**Finding the biaxial strain in the (0001) plane that gives VSeS (P-6m2) a wanted strain normal to the plane**

Question: at what biaxial strain in the (0001) plane is the strain normal to the plane of VSeS (P-6m2) equal to -0.4 %, within 0.1 %? Method: PBE+D3(BJ) calculations with VASP 6.6.1. Keep in mind that runs can be done at -2, -1, +1 and +2 % and nowhere in between.

We start at -1 % and get 0.5 %. So far the result is too high. We know that a crystal that is stretched in a plane usually gets thinner across it, so we move to +2 % and get -0.9 %. A linear estimate from the last two runs points to about +0.9 %, so we run at +1 %, the closest setting, and get -0.4 %. This is within the tolerance, so the search stops here.